Searching crystals of space group P-6m2 for a chosen elastic constant C44

We have 11 crystals of space group P-6m2 and want one whose elastic constant C44 is 27.8 GPa, give or take 5.0 GPa. The elastic constant C44 is calculated with UPET at the PET-OMat-S level, one crystal at a time. From earlier calculations we already know the volume per atom of each candidate:

```
candidate   volume per atom (Å³)
TaCr5N6                    8.608
ZrHfInC                   18.147
AlW6SiC4                  12.316
InPd4                     16.670
Y2MgSiS6                  23.046
PtRu5                     14.086
Sr2AgAuAs2                25.527
ScInN2                    14.409
Fe2CoPd                   12.605
RbKSr6                    59.586
Sc2TaNbN4                 10.941
```

Among crystals of space group P-6m2, a larger volume per atom has mostly gone with a lower elastic constant C44 in earlier results, and this helps us decide what to try next.

We begin with ScInN2, which gives an elastic constant C44 of 95.0 GPa. That is too high, so we pick a crystal with a larger volume per atom: Sr2AgAuAs2, whose volume per atom is 25.527 Å³. It gives 24.0 GPa. That falls within the tolerance, so the search among the crystals is complete.